The aim was to find, among 12 crystals of space group R3m, a crystal whose minimum direct gap equals 0.75 eV to within 0.06 eV. Each candidate was calculated in turn using PBEsol in CP2K 2026.2.

Prior calculations have established the formation energy of all the candidates, and we summarise them as follows.

```
candidate	formation energy (eV/atom)
Zr2Fe2AsI	-0.37
Al2CS	-0.45
Al2GaInP4	-0.46
AlGaAsP	-0.41
Zn5Te4Se	-0.43
Si11Ge3	0.01
Tl3AsSe3	-0.25
ScGaAsP	-0.58
LiSbS2	-0.55
AlBN2	-1.07
Ge4SnTe2S3	-0.27
Al2Ga2InAs5	-0.29
```

Among crystals of space group R3m, earlier results show that a higher formation energy generally goes with a smaller minimum direct gap. This trend guided the choice of candidates.

The initial candidate was Ge4SnTe2S3, whose minimum direct gap came out at 0.31 eV. With the result below the target, the search moved to AlGaAsP, whose formation energy is lower at -0.41 eV/atom, and obtained 1.00 eV. Linear estimation from the two most recent results points to a formation energy of about -0.36 eV/atom. Among the remaining crystals, Zr2Fe2AsI, with -0.37 eV/atom, is closest and gave 0.64 eV. The search was therefore concluded without a match. The results, taken together with the guiding rule, place the formation energy of the sought crystal between -0.41 eV/atom and -0.37 eV/atom, whereas no remaining candidate lies in that interval. Of the crystals examined, Zr2Fe2AsI came nearest, with 0.64 eV.